For TiFe (CsCl type), the mean nearest-neighbour distance should reach 2.36 Å, within 0.01 Å. The task is to find the thickness of a film with (110) faces at which this happens. Each run is a PBEsol calculation in VASP. The set of possible settings is 4.1, 8.2, 12.4 and 16.5 Å, and no others can be run.

The first calculation is at 12.4 Å. The result is 2.47 Å. The first result is too high. It is not yet clear which way to go. To find out, a run at 4.1 Å follows. It gives 2.36 Å. The target of 2.36 Å is met within the tolerance. The search took two runs.